Out of 11 crystals that contain tin, I want one whose elastic constant C11 comes to 35 GPa within 4 GPa. The calculations use PET-OMAD-S in UPET, and I do them for one candidate at a time. I collected the mean nearest-neighbour distance of the candidates from earlier calculations in the following table.

```
candidate          mean nearest-neighbour distance (Å)
Si2Ge3Sn2C (R3m)                                2.2745
GeSnTe2 (P4/mmm)                                3.0474
GeSn4C5 (R3m)                                   1.9701
KSnBi (P6_3mc)                                  3.1799
MgAgPdSn (F-43m)                                2.8289
Mg2SiSnN4 (I-4)                                 1.8863
Sr2CdHg4Sn (R-3m)                               3.1437
Au2SnBi (P-6m2)                                 2.8252
SnPb4Te4Se (R3m)                                3.1498
KSn2AsBr2 (P-6m2)                               3.0596
CaSc2Sn2 (P4mm)                                 2.8895
```

Earlier results for crystals that contain tin show that those with a larger mean nearest-neighbour distance mostly have a lower elastic constant C11. This relation guides the choice among the candidates. For Au2SnBi, the first candidate, I get 105 GPa. Since the result is above the target, I picked a crystal with a larger mean nearest-neighbour distance: SnPb4Te4Se, at 3.1498 Å. It gives 70 GPa. The value lies above the target, which points to a larger mean nearest-neighbour distance. The next candidate is KSnBi, with 3.1799 Å, and it yields 36 GPa. That matches the target of 35 GPa, and the search ends after three runs.